# Locating the wanted effective hole mass among crystals of three elements

Goal: an effective hole mass of 0.45 mₑ, within 0.09 mₑ, among 17 crystals of three elements. One candidate per run, calculated with LDA in CP2K. The structures were relaxed beforehand with PBEsol. The following band gaps come from earlier calculations on the candidates.

| candidate | structure | band gap (eV) |
|---|---|---|
| AlGa5As6 | Cm | 0.36 |
| LaSb3O8 | Cm | 1.31 |
| Ga3AlN4 | Pm | 2.40 |
| B2PN | Cm | 1.96 |
| Si5GeN8 | Pm | 3.97 |
| Ti3N2O3 | Cmc2_1 | 1.71 |
| B3PN2 | Cm | 1.17 |
| Al3In2P5 | R3m | 1.03 |
| Ga2InN3 | P3m1 | 0.36 |
| Cs3As5O9 | P31m | 2.92 |
| LaScO3 | C2/c | 3.91 |
| SnSiO4 | C222_1 | 2.90 |
| Sc4InN5 | Immm | 0.48 |
| Sc2ZnO4 | spinel | 2.94 |
| MgZnSe2 | R3m | 1.40 |
| ScGaO3 | C2/c | 2.70 |
| Pb3SeS2 | P31m | 0.99 |

Earlier results for crystals of three elements indicate that those with a larger band gap mostly have a larger effective hole mass, and the search uses this.

AlGa5As6 comes first and gives 0.06 mₑ. To raise the result, Pb3SeS2 is tried, with a larger band gap of 0.99 eV. It gives 0.21 mₑ. The linear estimate from the last two results is a band gap of about 2.00 eV. The closest candidate left is B2PN, at 1.96 eV, which gives 0.49 mₑ. With this crystal the target 0.45 mₑ is met, and the search ends after three runs.